At which biaxial strain in the (111) plane does the maximum zone-centre phonon frequency without LO shift of Ge (diamond) reach 286.6 cm⁻¹, within 1.0 cm⁻¹? This section answers the question with PBE calculations in VASP 6.6.1. You may choose only among -2, -1, 0, +1 and +2 %, since no other settings can be run.

At 0 %, the first run gives a value of 276.8 cm⁻¹. This is too low, and a single run does not show which way to go. So a second run is made at -1 %. It gives 282.1 cm⁻¹. If we draw a straight line through the last two results, it meets the target at roughly -1.8 %. We use the closest setting, -2 %, and obtain 286.0 cm⁻¹. This is within the tolerance, so the search ends after three runs.